## Using pressure to steer Na3TaNb2O9 (P-3m1) toward a chosen lattice parameter a

The aim is to find the pressure at which Na3TaNb2O9 (P-3m1) has a lattice parameter a of 5.564 Å, to within 0.007 Å. The runs use PET-OMat-S in UPET. The settings available for the runs are 0, 5, 10 and 15 GPa, and no others.

Run one is at 0 GPa. It gives 5.654 Å.

Our value is too high, and pressure usually shortens the lattice parameters. The search therefore moves to 10 GPa, where we get 5.562 Å.

That result is close enough to the target of 5.564 Å, and we stop after two runs.